Sought: a crystal, out of 16 films with (110) faces, whose electron affinity is within 0.10 eV of 3.81 eV. Method: HSE06@PBE. Program: GPAW 26.7.0. One candidate per run. Lattice parameters and atomic positions come from an earlier relaxation with r2SCAN.

Earlier calculations give the following values of the band gap for the candidates.

| candidate | crystal structure | film | band gap (eV) |
|---|---|---|---|
| ZnTe(110) | zinc blende | 4.4 Å | 3.16 |
| Ba2YNbO6(110) | Fm-3m | 5.9 Å | 3.68 |
| Na2PtH6(110) | Fm-3m | 7.7 Å | 4.71 |
| Cs2Te3(110) | Cmc2_1 | 6.9 Å | 1.87 |
| HfO2(110) | I4_1/amd | 4.2 Å | 4.50 |
| Cs2TlMoF6(110) | Fm-3m | 13.5 Å | 2.38 |
| LuPO4(110) | I4_1/amd | 7.2 Å | 6.33 |
| Rb2ICl(110) | P4/mmm | 8.8 Å | 4.45 |
| YAsO4(110) | I4_1/amd | 7.5 Å | 5.49 |
| Pb2TeSe(110) | P4mm | 9.5 Å | 1.04 |
| BeSiAs2(110) | I-42d | 3.8 Å | 1.98 |
| BAs(110) | zinc blende | 15.2 Å | 1.05 |
| AlAs(110) | zinc blende | 8.0 Å | 1.86 |
| SrF2(110) | fluorite | 16.3 Å | 7.45 |
| C(110) | diamond | 18.9 Å, H-capped | 2.68 |
| CdS(110) | zinc blende | 12.4 Å | 2.35 |

Among films with (110) faces, a larger band gap mostly goes with a smaller electron affinity, according to earlier results. The choice of the next candidate follows this trend. Starting with Rb2ICl(110) gives 1.45 eV. Below target, so the next choice is Pb2TeSe(110), with a smaller band gap of 1.04 eV. It yields 3.80 eV. This is within the tolerance of the target, so this crystal is the one sought.